## Matching a target ionisation energy within films that contain iodine

This brief looks among 10 films that contain iodine for one with an ionisation energy of 5.607 eV, with a tolerance of 0.050 eV. Runs use PBEsol in VASP, one candidate at a time. Earlier calculations give the band gap of each candidate:

```
candidate	crystal structure	film	band gap (eV)
Cs2ZrI6(111)	Fm-3m	13.3 Å	1.8
MgScSe2I(100)	I-4m2	6.4 Å	0.2
AgAsPI(110)	Pmm2	5.5 Å	0.3
RbI(110)	CsCl type	12.3 Å	3.2
Cu2IN(100)	C2	4.7 Å	0.4
KIO3(11-20)	R3m	12.3 Å	2.7
BaI2(001)	Pnma	5.3 Å	4.1
Li3Ag2I5(110)	–	10 Å, Ag at the surface	1.7
CsRbSiI5Br(010)	Imm2	15.9 Å	0.3
BaSrPI(11-20)	R3m	4.6 Å	1.4
```

Guide for the choice: in earlier results for films that contain iodine, crystals with a larger band gap have mostly had a higher ionisation energy.

Starting with KIO3(11-20), I obtain 5.970 eV.

The result is above the target. Next is Cs2ZrI6(111), whose band gap is smaller at 1.8 eV. It gives 5.590 eV.

It matches the target of 5.607 eV, and I stop after two runs.